Finding the biaxial strain in the (10-10) plane that gives Mg6ZnO7 (R-3m) the wanted minimum direct gap

The question here is what biaxial strain in the (10-10) plane brings the minimum direct gap of Mg6ZnO7 (R-3m) to 3.464 eV, to within 0.009 eV. Calculations with PBEsol in VASP 6.6.1 answer it. For this check, the available settings are -2.25, -1.5, -0.75 and 0 %, so the answer has to come from one of those.

Starting at -2.25 % gives 3.660 eV.
First run: an extreme setting, and the value is too high. There is nothing further out in that direction, so the search moves the other way. -1.5 % gives 3.598 eV.
A straight line through the last two runs reaches the target at about +0.12 %. The nearest available setting is 0 %, which gives 3.470 eV.
Close enough to the target of 3.464 eV. Done after three runs.

For reference, these are all the runs from this search, in the order they were carried out.

| strain (%) | minimum direct gap (eV) |
|---|---|
| -2.25 | 3.660 |
| -1.5 | 3.598 |
| 0 | 3.470 |